Finding the pressure that gives NbO2 (rutile) the wanted volume per atom

The task is to find the pressure that brings the volume per atom of NbO2 (rutile) to 11.37 Å³, within 0.02 Å³, using PBEsol in VASP 6.6.1. Before guessing, remember that the setting can only be 0, 3, 6, 9 and 12 GPa, because those are the runs we are able to do.

Our first run is at 0 GPa, and it returns 11.64 Å³. We are too high at this point. The physics helps here: pressure lowers the volume per atom. So we move to 6 GPa, and that gives 11.38 Å³. Close enough to 11.37 Å³, and the search ends after two runs.